**Finding the biaxial strain in the (001) plane for a target volume per atom in CuBiO2 (P2_1/m)**

This search concerns CuBiO2 (P2_1/m) and its volume per atom. The target is 15.708 Å³, with a tolerance of 0.010 Å³. The setting to vary is the biaxial strain in the (001) plane, and the runs use PBEsol in VASP. The only settings that can be computed are -2.25, -1.5, -0.75 and 0 %.

The search starts at 0 %. The result is 15.878 Å³. The last value was too high. It is known that stretching a crystal usually gives it more volume. We therefore try −1.5 %. With this setting the result is 15.712 Å³. The result falls inside the tolerance. The search is complete.